Our goal is a transverse strain of 0.65 % for Mg5Zn2O7 (I4/mmm), within 0.06 %, and the setting we can change is the strain along [001] under uniaxial stress. We find it by running rigid-ion Morse calculations in LAMMPS. Before we look for an answer, keep in mind that calculations can only be run at a fixed set of settings, namely -2.4, -1.2, +1.2 and +2.4 %.

To start, we run the calculation at +2.4 %. It gives -0.60 %. Let us use what we know from physics. The current value is too low, and a crystal that is stretched in one direction usually shrinks across it. That points us toward -1.2 %, and the calculation gives 0.33 %. The last two runs define a straight line, and that line reaches the target near -2.4 %. The closest setting on offer is -2.4 %. It gives 0.69 %. Because this is within the tolerance, the search is finished after three runs.